We determine the share of As replaced by Sb at which the lattice parameter a of GaInAsP (Cm) reaches 21.76 Å to within 0.05 Å, using PET-OMAD-S calculations in UPET. Runs are available exclusively at 0, 33.3, 66.7 and 100 %, and no intermediate settings were examined.

A first run is performed at 33.3 % and gives 21.40 Å.

As the result lies below the target and the direction of change is not yet known, a second calculation is carried out at 100 %. It gives 21.90 Å.

The last two runs, joined by a straight line, indicate a setting of about 81 %. The nearest available choice is 66.7 %, returning 21.64 Å.

Although the results for the adjacent settings 66.7 % and 100 % enclose the target of 21.76 Å, neither is sufficiently close. The search therefore ends without a match, the best result being 21.64 Å for 66.7 %. Interpolating linearly gives an estimate of roughly 82 %.